Using UPET with PET-OMAD-S, I determine which of 14 crystals that contain tungsten has a density of 13.5 g/cm³, to within 0.4 g/cm³, by calculating one candidate after another.

The table lists the known mean atomic mass of each candidate.

<table>
<tr><th>candidate</th><th>structure</th><th>mean atomic mass (u)</th></tr>
<tr><td>W3Mo5N8</td><td>Cm</td><td>71.46</td></tr>
<tr><td>WMo</td><td>P3m1</td><td>139.90</td></tr>
<tr><td>TaWC2</td><td>Imma</td><td>97.20</td></tr>
<tr><td>W7Mo</td><td>P-4m2</td><td>172.85</td></tr>
<tr><td>HfWO4</td><td>Pmn2_1</td><td>71.05</td></tr>
<tr><td>Li8WO6</td><td>R-3</td><td>22.36</td></tr>
<tr><td>WMo</td><td>Ama2</td><td>139.90</td></tr>
<tr><td>ZrHfWC3</td><td>P3m1</td><td>81.60</td></tr>
<tr><td>WGeO5</td><td>Amm2</td><td>48.07</td></tr>
<tr><td>HfPdWSi</td><td>Pmmm</td><td>124.21</td></tr>
<tr><td>WSb2Se6</td><td>Aea2</td><td>100.13</td></tr>
<tr><td>W2SiC</td><td>R-3m</td><td>101.94</td></tr>
<tr><td>W3Si4Ge2</td><td>Cm</td><td>89.90</td></tr>
<tr><td>Ta4WC5</td><td>I4/m</td><td>96.77</td></tr>
</table>

I guide the choice by a trend seen in earlier results for crystals that contain tungsten: those with a higher mean atomic mass mostly have a higher density.

Run 1: W7Mo, with a density of 18.1 g/cm³.

Too high. The next candidate has a lower mean atomic mass: HfPdWSi (124.21 u). The result is 13.2 g/cm³.

This crystal is the one I was looking for, so the search ends here.